For GaN (rock salt), find the volume per atom at which the band gap comes to 0.99 eV within 0.01 eV. Each run is a calculation with RPBE+D4 in VASP 6.6.1. Runs can be done only at 8.86, 9.05, 9.235 and 9.243 Å³.

The first run, at 9.243 Å³, gives 0.85 eV.

Result of the first run: too low, at an extreme setting. That leaves the settings on one side only. Next: 9.05 Å³, which gives 0.99 eV. This is within the tolerance, so the search ends here.